We search 16 crystals of space group R3m for a crystal whose elastic constant C33 is 79 GPa to within 10 GPa. Each candidate is calculated separately with PET-OMat-S, using UPET 0.3.1. The volume per atom of each candidate is known from earlier calculations and is listed in the table below.

```
candidate    volume per atom (Å³)
Ta2CoNiSi2                 14.969
ZrTi2Nb2N5                 10.681
In5AsP4                    27.067
Ge2Sn3C9                   12.145
YSc3AlN5                   11.535
Y3Sc3AlN7                  12.439
Si3Ge3SnC                  20.071
GdYPt2Sn2                  24.863
VCoNiSi3                   13.217
Al2B3Sb5                   22.742
In7As3P4                   27.793
Cd5Te2S3                   30.010
AlGa4As2P3                 21.963
Ga5Bi2Sb3                  31.515
NbSiCN                      9.724
Al3Ga2As2P3                21.940
```

Earlier results for crystals of space group R3m show that those with a larger volume per atom mostly have a lower elastic constant C33, and we use this to guide the choice.

The first candidate is Al2B3Sb5, and its elastic constant C33 comes out as 155 GPa. The result lies above the target, so we pick In5AsP4, whose volume per atom of 27.067 Å³ is larger. Its result is 109 GPa. We next take Cd5Te2S3, whose volume per atom of 30.010 Å³ is closest to the linear estimate of 29.888 Å³ from the last two results. It gives 75 GPa. This crystal therefore meets the target of 79 GPa, and the search is complete.